For Sc3InN4 (R-3m), the pressure is varied until the calculated band gap equals 0.552 eV within 0.004 eV. All runs use vdW-DF-cx in SIESTA. Prior to these calculations, all structures were relaxed with PBEsol. Calculations are available only at the following settings: 0, 5, 10, 15 and 20 GPa.

The search begins at 0 GPa, which gives 0.632 eV. The opening run was placed at the end of the range and returned a value above the target. This leaves candidate settings on one side only. The run at 5 GPa follows and yields 0.612 eV. Using a linear estimate from the last two runs, the target lies at about 20.0 GPa. The nearest available setting, 20 GPa, gives 0.551 eV. The target of 0.552 eV is met at 20 GPa, with 0.551 eV, after three runs.

A summary of the runs, arranged in the order in which they were made, is given in the following table.

```
pressure (GPa)  band gap (eV)
0                       0.632
5                       0.612
20                      0.551
```